Using SIESTA 5.4.2 with PBEsol+D3, several runs were made to find the pressure at which SnO2 (Pa-3) has a minimum direct gap of 0.67 eV, allowing a difference of 0.02 eV. Before these calculations, the crystal structures were relaxed with PBE, which is another method. Only a fixed set of settings is available for the runs, namely 0, 2, 4, 6 and 8 GPa.

The first run, at 2 GPa, gives 0.58 eV. This is lower than the target. To see which direction helps, a second run is made at 6 GPa, with a result of 0.75 eV. Drawing a straight line through the last two results puts the target at about 4.1 GPa. The closest available setting is 4 GPa, and there the value is 0.66 eV. This result is close enough to the target of 0.67 eV, and the search stops after three runs.